Finding a target minimum direct gap among films with (010) faces that contain arsenic

Among 12 films with (010) faces that contain arsenic, we look for one with a minimum direct gap of 0.35 eV, within 0.05 eV. We calculate candidates one by one with PBE in GPAW.

Previous calculations supply the mean nearest-neighbour distance for all candidates, which the table shows.

```
candidate        crystal structure    film  mean nearest-neighbour distance (Å)
AlGa4As5(010)                   Cm   4.1 Å                                2.434
AlGa2As3(010)                 Imm2  12.2 Å                                2.478
Al3SbAs2(010)                 Imm2  18.8 Å                                2.511
Al4As3F3(010)                   Cm   7.9 Å                                2.065
Ga3Sb2As(010)                 Imm2  12.9 Å                                2.561
Ga2In3As5(010)                  Cm   4.2 Å                                2.520
AlGa3InAs5(010)                 Cm   6.2 Å                                2.500
ZnSnAsP(010)                    Cc  12.3 Å                                2.447
Al4SbAsP2(010)                  Cm   4.1 Å                                2.371
Ga5Sb2As3(010)                  Cm   8.4 Å                                2.522
GaCuAsCl(010)                   Cc  11.8 Å                                2.324
Al6SbAs4P(010)                  Cm  18.4 Å                                2.455
```

Earlier results on films with (010) faces that contain arsenic point to a trend: where the mean nearest-neighbour distance is larger, the minimum direct gap is mostly smaller. This trend guides the choice.

1. The first candidate is AlGa2As3(010). It gives 1.21 eV.
2. Too high. A larger mean nearest-neighbour distance should help, so we try Ga5Sb2As3(010) (2.522 Å) and get 1.01 eV.
3. The value is too high. Next comes Ga3Sb2As(010), whose mean nearest-neighbour distance of 2.561 Å is larger, and it gives 0.36 eV.

So this is the crystal we want. The search takes three runs in total.